Using r2SCAN in VASP 6.6.1, I searched for the pressure at which the density of BaO (rock salt) equals 6.13 g/cm³, within a tolerance of 0.01 g/cm³. The calculations can only be carried out at 0, 1, 2 and 4 GPa, so the answer is limited to these settings.

The first run, at 0 GPa, gave 5.85 g/cm³.

With the result too low, I relied on the fact that pressure raises the density. That points towards 2 GPa, which gave 6.00 g/cm³.

A linear estimate based on the last two runs gives about 3.7 GPa, so I took the nearest available setting, 4 GPa. It gave 6.14 g/cm³.

As this is within the tolerance, no further runs were needed. The search took three runs in total.